The question was at which share of P replaced by As the lattice parameter a of CdGeP2 (R3m) reaches 7.0612 Å, within 0.0020 Å. It was answered by calculations with PBEsol in GPAW. The answer has to be looked for among 0, 37.5, 50, 87.5 and 100 %, since runs are possible at these settings only.

First, a run at 0 % was made, giving 6.9428 Å. Since the first run already used an extreme setting and its value came out too low, the search could only continue in one direction. The next run was made at 37.5 %, which gave 7.0618 Å. This agrees with the target of 7.0612 Å within the tolerance. In total, two runs were made. By interpolation between the runs, exactly 7.0612 Å would be reached at about 37.3 %.